At which biaxial strain in the (111) plane does the strain normal to the plane of Ba4Bi3 (I-43d) reach 1.554 %, within 0.100 %? Calculations with PBEsol in VASP 6.6.1 are used to find out. For this, the options are -1.5, -0.75, +0.75 and +1.5 %, with nothing outside that list.

At +1.5 %, the first result is -1.479 %. The value so far is too low. Since a crystal that is stretched in a plane usually gets thinner across it, the next run uses +0.75 %, which gives -0.748 %. The last two runs, joined by a straight line, suggest about -1.61 %. At -1.5 %, the nearest setting on offer, the result is 1.494 %. Close enough to 1.554 %, so no further runs are needed.